We seek the isotropic strain at which Li (bcc) has a pressure of 0.9 GPa. A deviation of 0.1 GPa is accepted. The pressure is calculated with PBEsol, using the unnamed code. The choice of setting is limited. A run can be made at -3, -2.5, -2, -1.5, -1, -0.5, +0.5, +1, +1.5, +2, +2.5 and +3 % only.

We begin at +3 %. The result is −1.0 GPa. So far the result is too low. It is known that compressing the lattice raises the pressure. The search therefore moves to +1.5 %. The value there is −0.6 GPa. On a linear estimate, the target lies at about −4.12 %. The nearest setting we can use is −3 %. There the value is 1.5 GPa. A straight line through the two latest results suggests about −1.71 %. Since −1.5 % is the nearest setting, we run there. It gives 0.7 GPa. Drawing a straight line through the last two points, we expect the target near −1.88 %. The run at −2 %, the nearest setting, gives 0.9 GPa. The target of 0.9 GPa is thus met. The search required five runs.

The following table summarises the runs. The order is that in which they were carried out.

<table>
<tr><th>strain (%)</th><th>pressure (GPa)</th></tr>
<tr><td>3</td><td>−1.0</td></tr>
<tr><td>1.5</td><td>−0.6</td></tr>
<tr><td>−3</td><td>1.5</td></tr>
<tr><td>−1.5</td><td>0.7</td></tr>
<tr><td>−2</td><td>0.9</td></tr>
</table>